Among 11 crystals that contain cadmium, which one has an effective hole mass of 3.580 mₑ to within 0.090 mₑ? We calculate the effective hole mass with PBEsol in FLEUR, taking one candidate at a time. The crystal structures used here had been relaxed beforehand with PBE.

Earlier calculations provide the band gap of every candidate. These values are collected in the following table.

```
candidate         band gap (eV)
Sr3CdF8 (Pm-3m)             4.6
Zn3CdF8 (Pm-3m)             2.9
Zn2CdTe3 (P3m1)             0.6
ZnCdTe2 (R3m)               0.5
Mg4CdO5 (Immm)              2.1
Zn2CdHgS4 (P3m1)            0.6
Zn2CdSe3 (P3m1)             0.6
Zn4CdS5 (I-4m2)             1.6
MgZn2CdO4 (P3m1)            0.4
Cd2TeS (P-4m2)              0.3
CdSe (wurtzite)             0.4
```

The search is guided by a trend seen in earlier results for crystals that contain cadmium, namely that those with a larger band gap mostly also have a larger effective hole mass.

1. The search opens with Zn2CdHgS4, which gives 0.268 mₑ.
2. This is too low, so the next candidate should have a larger band gap. We take Sr3CdF8, with a band gap of 4.6 eV, and obtain 3.621 mₑ.

Sr3CdF8 meets the target with 3.621 mₑ, after two runs.